For SnSiO4 (Cmmm), the question is which biaxial strain in the (001) plane gives a minimum direct gap of 2.42 eV, to within 0.03 eV. It is answered with LDA (VWN) calculations in FLEUR. Before the calculations, the structures were relaxed using PBEsol. The choice of setting is confined to -3, -2, -1 and 0 %.

First run: 2.06 eV at 0 %. Too low at the first, end-of-range setting. That leaves settings on one side only. The next, −2 %, gives 2.40 eV. That is close enough to 2.42 eV, and the search finishes here.